At what pressure does the mean nearest-neighbour distance of Sc (hcp) come to 3.1496 Å, within 0.0040 Å? This is answered by calculations with PW91, carried out in SIESTA. The data set contains runs for 0, 1.5, 3 and 4.5 GPa, and for no other settings.

A first run is made at 0 GPa. It gives 3.2063 Å.

We know that pressure usually brings the atoms closer together. With the value so far too high, the next run is placed at 3 GPa. It gives 3.1511 Å. This is within the tolerance, and the search ends after two runs.